Among 13 films with (0001) faces, a crystal is sought whose surface energy is 1.804 J/m², to within 0.070 J/m². For this purpose the surface energy is calculated candidate by candidate with MEAM using LAMMPS.

The mean nearest-neighbour distance of each candidate is known from earlier calculations and is listed in the table below.

```
candidate       crystal structure    film  mean nearest-neighbour distance (Å)
Li(0001)                      hcp   5.0 Å                                 2.93
Ti(0001)                   P6/mmm   7.5 Å                                 2.76
MnFe2(0001)             CdI2 type   9.7 Å                                 2.42
Co(0001)                      hcp  14.1 Å                                 2.47
MnFe2Ni9(0001)              P-3m1  18.2 Å                                 2.49
Al(0001)                      hcp  11.7 Å                                 2.83
Pb(0001)                      hcp  17.5 Å                                 3.44
CoNi2(0001)             CdI2 type  18.0 Å                                 2.47
LiMg2(0001)              P6_3/mmc   7.6 Å                                 3.04
TiNi3(0001)              P6_3/mmc  18.5 Å                                 2.51
CoCu2(0001)                 P-3m1   6.3 Å                                 2.53
Fe2Ni(0001)             CdI2 type  12.1 Å                                 2.41
TiPd3(0001)              P6_3/mmc   6.8 Å                                 2.74
```

In earlier results for films with (0001) faces, the surface energy mostly falls as the mean nearest-neighbour distance rises, a larger mean nearest-neighbour distance going with a lower surface energy. This trend guides the selection.

The first candidate is Al(0001), for which a surface energy of 0.548 J/m² is obtained.

To raise the result, a crystal with a smaller mean nearest-neighbour distance is required, and Fe2Ni(0001), with 2.41 Å, is selected. It gives 2.292 J/m².

If the last two results are joined by a straight line, the target corresponds to a mean nearest-neighbour distance of about 2.53 Å. Among the remaining crystals, CoCu2(0001), at 2.53 Å, lies nearest. It yields 1.241 J/m².

The value is too low. The next candidate is therefore MnFe2(0001), whose mean nearest-neighbour distance is smaller, at 2.42 Å, and for which 2.084 J/m² is obtained.

A crystal with a larger mean nearest-neighbour distance is needed because the last value is too high. The choice falls on MnFe2Ni9(0001) (mean nearest-neighbour distance 2.49 Å), which gives 1.819 J/m².

The target is met by MnFe2Ni9(0001), for which 1.819 J/m² is obtained. In all, five runs were required.